Goal: find the thickness of a film with (11-20) faces at which Nb2CN (R-3m) has a work function of 3.533 eV, within 0.020 eV. We use PBEsol calculations in SIESTA. Structure relaxation was done with PBE prior to the calculations listed here. The data set covers 4.7, 6.3, 7.9 and 9.5 Å and no other settings.

At 7.9 Å, the first run gives 3.596 eV. Too high. A single run gives no direction, so we try 9.5 Å. The result is 3.524 eV. The result is within the tolerance, so no further run is needed.